## Finding the pressure that gives SnAs (rock salt) a set elastic constant C11

We want to find the pressure at which the elastic constant C11 of SnAs (rock salt) reaches 144.37 GPa, within 2.00 GPa. We answer this with calculations using PET-OMAD-S in UPET. The runs are limited to 0, 1, 2, 3 and 4 GPa.

The first run is at 0 GPa. It gives 134.70 GPa. The search started at one end of the range, and the result was too low. That leaves only the settings on one side. I chose 1 GPa for the next run. The result was 144.50 GPa. This result is within the tolerance. The search took two runs in total. If we interpolate between the runs, the value would be exactly 144.37 GPa at about 0.99 GPa.